Calculations with PET-OMat-S in UPET are used to answer one question: at which strain along [0001] under uniaxial stress does Sc4AlIn2N7 (R3m) reach a volume per atom of 11.462 Å³, within 0.010 Å³? Runs can only be made at -1.5, -0.75, 0, +0.75 and +1.5 %.

We start at -1.5 %. The result is 11.412 Å³. Here the result is too low. Since stretching a crystal usually gives it more volume, we can tell where to look rather than guess. The next run uses -0.75 %, and it yields 11.464 Å³. We are now within the tolerance, and the search is complete.